The minimum direct gap of crystals that contain oxygen and a search for a target value

The task is to find which of 12 crystals that contain oxygen comes to a minimum direct gap of 5.280 eV, allowing 0.300 eV. The candidates are calculated with HISS+SOC in the unnamed plane-wave code, one at a time. The following table shows the mean nearest-neighbour distance of the candidates, which is known from earlier calculations.

\begin{tabular}{lrr}
\hline
candidate & structure & mean nearest-neighbour distance (Å) \\
\hline
MgTa2O6 & C2/m & 1.872 \\
BeO & wurtzite & 1.636 \\
Ba2ZnWO6 & Fm-3m & 2.121 \\
MgNb2O6 & C2/m & 1.857 \\
BaW2O6 & C2/m & 1.972 \\
HfSn3O8 & Cmmm & 2.047 \\
WO3 & ReO3 type & 1.882 \\
CdO & wurtzite & 2.179 \\
SiSn3O8 & Cmmm & 1.890 \\
BaO & P6\_3/mmc & 2.609 \\
MgP2O6 & C2/m & 1.566 \\
PbO & rock salt & 2.588 \\
\hline
\end{tabular}

Earlier results for crystals that contain oxygen show that those with a larger mean nearest-neighbour distance mostly have a lower value of the minimum direct gap. This was used to guide the choice of candidates.

MgTa2O6 is calculated first, with a result of 7.049 eV. Since the result is above the target, a crystal with a larger mean nearest-neighbour distance is chosen next. This is Ba2ZnWO6, whose mean nearest-neighbour distance is 2.121 Å, and it gives 5.423 eV. The result is within the tolerance, which means this crystal is the answer, found after two runs.